For GaS (P6_3/mmc), the biaxial strain in the (0001) plane is varied until the band gap is within 0.030 eV of 2.217 eV. The runs use G0W0@PBE in VASP 6.6.1. The calculations use geometries relaxed earlier with PBE+D3(BJ). Only the following settings can be computed: -1.5, 0, +1.5 and +3 %.

Starting at 0 %, the result is 2.359 eV.

This is above the target, and one run does not show which direction lowers it, so a second run is made at +3 %. It gives 1.972 eV.

The last two runs define a straight line that meets the target at about +1.1 %. Running at the nearest available setting, +1.5 %, gives 2.227 eV.

This run is within the tolerance. No further settings are tried.